## A target shear modulus among crystals that contain strontium

This record follows a search through 10 crystals that contain strontium for a shear modulus of 20.1 GPa, within 2.0 GPa. Each candidate is calculated in turn with MACE-MPA-0, using MACE.

The mean nearest-neighbour distance of each candidate is known from earlier calculations and is listed below.

| candidate | structure | mean nearest-neighbour distance (Å) |
|---|---|---|
| BaSrTaInO6 | I4/mmm | 2.187 |
| BaSrRuO4 | I4mm | 2.193 |
| SrTi2SnO6 | Amm2 | 1.983 |
| BaSrZrTiO6 | Pmmm | 2.188 |
| Ba2SrSi6 | C2/m | 2.702 |
| SrSc2ZrO6 | Pmc2_1 | 2.127 |
| SrNbCrPbO6 | F-43m | 2.181 |
| Sr2MgWO6 | Fm-3m | 2.138 |
| SrAg4P2 | R-3m | 2.713 |
| Sr2HfMnO6 | P4/mmm | 2.127 |

In earlier results for crystals that contain strontium, the shear modulus was mostly lower when the mean nearest-neighbour distance was larger. The next candidate is chosen with this in mind.

The first candidate is Sr2MgWO6, whose shear modulus comes out at 79.0 GPa. The value is too high, which points to a larger mean nearest-neighbour distance. The next choice, Ba2SrSi6 at 2.702 Å, yields 30.2 GPa. Since the result exceeds the target, the next choice is SrAg4P2, whose mean nearest-neighbour distance of 2.713 Å is larger. It yields 19.8 GPa. SrAg4P2 gives 19.8 GPa and meets the target. In total we needed three runs.